The aim is to find the biaxial strain in the (0001) plane at which the density of Si7Ge (R-3m) reaches 2.51 g/cm³, within 0.01 g/cm³. This is determined by calculations with PBEsol in VASP 6.6.1. Calculations are available only at the following settings: 0, +0.8, +1.6 and +2.4 %.

Starting at 0 %, the value obtained is 2.57 g/cm³. At this stage the result is too high. It is known that stretching a crystal usually lowers its density. The search therefore moves to +1.6 %, where the calculated value is 2.51 g/cm³. The result matches the target within the tolerance, and the workflow stops after two runs.